The aim is to find the pressure at which ScAl2 (cubic Laves) has a lattice parameter a of 7.2824 Å to within 0.0100 Å. Each run is a PET-OMAD-S calculation in UPET. No settings other than 0, 2.5, 5 and 10 GPa can be run.

The search begins at 0 GPa, with a result of 7.5262 Å. The current value is too high. It is known that pressure usually shortens the lattice parameters. Accordingly, 2.5 GPa comes next and yields 7.4522 Å. The last two runs, joined by a straight line, point to about 8.2 GPa. At 10 GPa, the nearest setting available, the result is 7.2844 Å. This is within the tolerance, so the search ends after three runs.

The table gives every run in the order of execution.

```
pressure (GPa)   a (Å)
0               7.5262
2.5             7.4522
10              7.2844
```